**Search among crystals that contain beryllium for a specified value of the static permittivity**

A static permittivity of 9.07, within 0.08, is sought among 11 crystals that contain beryllium. For this purpose, the candidates are calculated individually with the unnamed plane-wave code at the PBEsol level. The following table lists the band gap of the candidates as determined in earlier calculations.

| candidate | band gap (eV) |
|---|---|
| ZnBeGe2N4 (I-4) | 2.4 |
| BeGeN2 (I-42d) | 3.1 |
| Zn3Be2SeS4 (I-4m2) | 2.7 |
| Be4S3O (P-43m) | 2.3 |
| ZnBe2Cd3Te6 (P1) | 1.4 |
| ZnBeS2 (I-42d) | 3.0 |
| Zn3BeSeS3 (R3m) | 2.4 |
| Be2GaCuS4 (I-42m) | 2.1 |
| ZnBeS2 (R3m) | 2.7 |
| ZnBeSe2 (P-4m2) | 2.4 |
| BeCN2 (I-42d) | 3.7 |

The choice of the next candidate was guided by earlier results for crystals that contain beryllium, according to which the static permittivity mostly falls as the band gap rises. For Be4S3O, the first candidate, the static permittivity is calculated to be 8.51. As the value falls short of the target, a candidate with a smaller band gap is chosen, namely Be2GaCuS4 (2.1 eV), which yields 8.99. As this value lies within the tolerance of the target, the search among the crystals was concluded with this candidate.